**Mg2ZnO3 (P-3m1): the strain along [0001] under uniaxial stress required for a prescribed birefringence**

The aim was to find the strain along [0001] under uniaxial stress that brings the birefringence of Mg2ZnO3 (P-3m1) to -0.013, within a tolerance of 0.001, on the basis of PBE calculations carried out in VASP 6.6.1. Runs can be carried out only at 0, +1, +2 and +3 %, with no intermediate settings.

At 0 %, the initial run returns -0.018. With the first run placed at one end of the range of settings and its result too low, all remaining candidates lie on a single side. Among them, +2 % comes next, and it gives -0.005. A straight line through the last two runs reaches the target at about +0.8 %. The nearest available setting is +1 %, which gives -0.013. Since this is within the tolerance, the search is complete after three runs.

A full record of these runs, arranged in the order in which they were performed, is given in the table that follows.

```
strain (%)  birefringence, extraordinary less ordinary index
0                                                     -0.018
2                                                     -0.005
1                                                     -0.013
```